For Al7GaSb4As4 (Cm), the biaxial strain in the (100) plane giving a minimum direct gap of 1.02 eV, with a tolerance of 0.02 eV, was searched for. The calculations were carried out at the HSE06@PBE level using GPAW. Structural relaxation had been performed with PBEsol before the calculations reported here. Calculations can be performed only at the following settings: -1.5, 0, +1.5 and +3 %.

At 0 %, a value of 1.13 eV was obtained in the first run. With the value above the target and only one run available, a second point was required. At +1.5 %, 1.02 eV was obtained. The tolerance is met, and the search is concluded with two runs in total.